**Selection of a crystal from point defects in crystals that contain sulfur for a set change in volume per atom**

Among 12 point defects in crystals that contain sulfur, a crystal with a change in volume per atom of 2.946 %, to within 0.070 %, was sought. Candidates were calculated one after another with PBE+D3(BJ), using the unnamed plane-wave code. Previously calculated values of the distance to the site's neighbours for the candidates were as follows.

| candidate | crystal structure | defect | mean distance to neighbours (Å) |
|---|---|---|---|
| PdS2 | Pbca | Au-doped, cell of 24 atoms | 2.444 |
| HfTaSeS3 | P3m1 | Y-doped, cell of 24 atoms | 2.628 |
| SiSeS | Pban | As-doped, cell of 48 atoms | 2.356 |
| NbMo3S8 | Pmm2 | 3.12% P | 2.427 |
| W3MoS8 | Pmm2 | P-doped, cell of 24 atoms | 2.413 |
| Ga3InSe3S | P3m1 | As-doped, cell of 32 atoms | 2.416 |
| WMoS4 | P-3m1 | P-doped, cell of 48 atoms | 2.415 |
| WMo3S8 | Cm | Sc-doped, cell of 48 atoms | 2.494 |
| NbWS4 | P-6m2 | 25% Cl, +3% biaxial strain in the (0001) plane | 2.574 |
| GaCuS2 | Pmn2_1 | Br-doped, cell of 32 atoms | 2.722 |
| VSnS4 | P2/m | Sb-doped, cell of 24 atoms | 2.566 |
| TaNbW2S8 | Cm | Mo-doped, cell of 24 atoms | 2.421 |

Among point defects in crystals that contain sulfur, a larger distance to the site's neighbours had been found mostly to go with a larger change in volume per atom in earlier results. The search made use of this trend.

1. The first calculation, for P-doped WMoS4, yielded -0.542 %.
2. The value lay below the target, so the search moved to a larger distance to the site's neighbours. For Y-doped HfTaSeS3, with 2.628 Å, the calculation gave 0.748 %.
3. Being too low, the result led to the choice of Br-doped GaCuS2, a crystal with a larger distance to the site's neighbours of 2.722 Å, which yielded 2.907 %.

This crystal satisfied the requirement of 2.946 %, and the search closed after three runs.